Among 9 crystals of two elements, we want one whose density comes to 3.205 g/cm³, within 0.200 g/cm³. The calculations use PBEsol in the unnamed plane-wave code, one candidate at a time.

The mean atomic mass is already known for every candidate. Here it is:

```
candidate,structure,mean atomic mass (u)
PbS2,R-3m,90
TiB,zinc blende,29
Li2O,antifluorite,10
Mg2B,antifluorite,20
Na2S,P-3m1,26
Ti5Si3,P6_3/mcm,40
Cu3Si,P6_3/mmc,55
MgO,Pm-3n,20
FeSi,CsCl type,42
```

We can use a trend seen in earlier results for crystals of two elements. Those with a higher mean atomic mass mostly have a higher density, which tells us where to look.

The first candidate is Mg2B, which gives 2.067 g/cm³. We are below the target, which points to a higher mean atomic mass. The next candidate is TiB, with a mean atomic mass of 29 u, and it gives 3.298 g/cm³. We have found our crystal, so the search is finished.